**Tuning the mean nearest-neighbour distance of CdS (zinc blende) by pressure**

Goal: a mean nearest-neighbour distance of 2.522 Å for CdS (zinc blende), within 0.004 Å, set by pressure. All runs are PBEsol calculations in ABINIT 10.8.3. Only the following settings are available for runs: 0, 2, 4 and 8 GPa.

A first calculation at 2 GPa yields 2.498 Å. The current value is too low, and pressure usually brings the atoms closer together. The search therefore moves to 0 GPa. The result there is 2.523 Å. The result lies within the tolerance, and no further runs are needed. The interpolated setting for exactly 2.522 Å is about 0.08 GPa.